### Target band gap for CdS (zinc blende): search over volume per atom

The search looks for the volume per atom that brings the band gap of CdS (zinc blende) to 1.28 eV within 0.01 eV, using RPBE calculations in VASP. Only the settings 23.319, 24.311, 24.808, 25.489, 25.8, 26.296, 26.817, 27.097, 27.388, 28.529, 29.099 and 30.241 Å³ are available for runs.

At 24.311 Å³, the first calculation gives 1.38 eV. The value is too high. With only one run the direction is unknown, so the next run probes 23.319 Å³ and gives 1.46 eV. The linear estimate from the last two runs is about 25.55 Å³. The next run uses the nearest available setting, 25.489 Å³, and gives 1.27 eV. This is within the tolerance, so the search ends.